### Search over share of Ga replaced by Zn for a target lattice parameter b in Ga2InP3 (Cm)

Task for Ga2InP3 (Cm): tune the share of Ga replaced by Zn until the lattice parameter b hits 3.937 Å, within 0.001 Å. All runs use PET-MAD-S 1.6 in UPET 0.3.1. The only settings we can calculate are 0, 8.33, 12.5 and 25 %.

We begin with 0 %, which yields 3.943 Å. The value from the first run, at an end of the range, is too high. The search therefore continues on the remaining side with 8.33 %, and the result is 3.939 Å. From the last two runs a straight line gives roughly 12.5 %. We take 12.5 % as the nearest setting. Result: 3.937 Å. The result falls within the tolerance, and the search ends.